Tuning the mean nearest-neighbour distance of Sr2ZrHfO6 (P4/mmm) through the pressure

At which pressure does the mean nearest-neighbour distance of Sr2ZrHfO6 (P4/mmm) come to 2.2156 Å, within 0.0020 Å? Calculations with PBEsol in VASP 6.6.1 answer this. Results are available for 0, 2.5, 5 and 10 GPa, and nowhere in between.

A first calculation at 5 GPa yields 2.2022 Å. It is known that pressure usually brings the atoms closer together. With the current value too low, the next setting is 0 GPa, and it gives 2.2221 Å. By a linear estimate from the last two runs, the target lies at about 1.6 GPa. Running at 2.5 GPa, the nearest available setting, gives 2.2118 Å. Neither 0 GPa nor 2.5 GPa gives a result within the tolerance, even though these neighbouring settings enclose the target of 2.2156 Å. The better of the two is 2.5 GPa, at 2.2118 Å. A linear estimate between them puts the target at about 1.6 GPa.

Below is a record of each run described so far, listed in the order in which it was carried out.

| pressure (GPa) | mean nearest-neighbour distance (Å) |
|---|---|
| 5 | 2.2022 |
| 0 | 2.2221 |
| 2.5 | 2.2118 |